To find which of 11 crystals of space group Cm reaches a bulk modulus of 63.8 GPa within 3.0 GPa, the candidates are calculated one by one with MACE-MPA-0 in MACE 0.3.16.

Listed in the following table is the volume per atom of each candidate, as obtained in earlier calculations.

```
candidate      volume per atom (Å³)
Nb4AsP3                       15.99
Cd2Bi2S4IBr                   27.54
Al8As7P                       23.02
GeSn2Pb3                      36.71
In3SbAs2                      31.83
Si11GeSn2C2                   19.07
Al2Ga5InAs8                   24.28
AlGa3Sb2N2                    19.07
Zn4Cd2Te2SeS3                 25.80
HfTi2O5                       12.19
SnPbBiSbCl2O4                 19.83
```

Among crystals of space group Cm, a larger volume per atom has mostly gone with a lower bulk modulus in earlier results, and the choice of candidates follows this. First, In3SbAs2 is calculated, giving a bulk modulus of 45.8 GPa. Next comes Zn4Cd2Te2SeS3, chosen for its smaller volume per atom of 25.80 Å³ because the last result was too low, and it yields 46.2 GPa. Too low a result points to a smaller volume per atom, and Al2Ga5InAs8, at 24.28 Å³, is calculated next, yielding 65.5 GPa. The tolerance is satisfied, which identifies this crystal as the one the search was looking for.